To find the biaxial strain in the (001) plane giving HfSi4GeN8 (I-4) a mean nearest-neighbour distance of 1.774 Å (tolerance 0.001 Å), a series of GFN1-xTB calculations was run in tblite 0.8.0. Calculations are available only at the following settings: -4.5, -3, -1.5 and 0 %.

The search starts at -3 %, with a result of 1.769 Å. So far the value is too low. It is known that stretching a crystal usually moves its atoms apart. The next setting is therefore -1.5 %, which gives 1.774 Å. The deviation from the target is within the tolerance, which ends the search.